**Search over share of Ga replaced by Al for a target reflectance at 589 nm of Ga2TeSeS (Cc)**

Search over share of Ga replaced by Al for Ga2TeSeS (Cc). Target reflectance at 589 nm: 22.6 % within 0.4 %. Each run is an MS-PBEl calculation in VASP. Geometry relaxation was done separately, using r2SCAN. Calculations can be done for 0, 25, 50, 75 and 100 % and for no other settings.

Starting point: 25 %. Result: 23.6 %. This is too high. One run does not show which way to go, so a second run is made at 50 %. It gives 21.8 %. No setting reaches the target of 22.6 %. The neighbouring settings 25 % and 50 % give results on either side of it. Neither result is within the tolerance. The closer one is 50 %, with 21.8 %. A straight line between the two results reaches the target at about 39 %.